Finding the right strain along [100] under uniaxial stress for the volume per atom of NbW6 (Fmmm)

To find the strain along [100] under uniaxial stress at which NbW6 (Fmmm) has a volume per atom of 15.77 Å³ (within 0.01 Å³), I did a series of PBEsol runs with VASP. The calculations can only be run at -3, -2, -1 and 0 %.

The first run, at -3 %, gave 15.70 Å³.

So far the value had come out too low. As stretching a crystal usually gives it more volume, the sensible next step was -1 %, and that run gave 15.85 Å³.

Going by a straight line through the two most recent runs, the target should lie near -2.1 %. I used the nearest available setting, -2 %, which gave 15.77 Å³.

That falls within the tolerance, so no further runs were needed.